At what strain along [0001] under uniaxial stress does Hf4Ti3N7 (R-3m) reach a density of 10.62 g/cm³, to within 0.01 g/cm³? Calculations with PBEsol in the unnamed plane-wave code answer this. The runs are restricted to 0, +1.5, +3 and +4.5 %. No other settings can be used.

A first calculation at 0 % yields 10.76 g/cm³. So far the result is too high, and we know that stretching a crystal usually lowers its density. That points to +1.5 % as the next setting. It gives 10.69 g/cm³. Drawing a straight line through the last two results puts the target at roughly +3.0 %. We therefore run at +3 %, the closest setting available, and get 10.62 g/cm³. The result lies within the tolerance, which ends the search after three runs.

Here is the full list of runs from this section, in the order they were run.

| strain (%) | density (g/cm³) |
|---|---|
| 0 | 10.76 |
| 1.5 | 10.69 |
| 3 | 10.62 |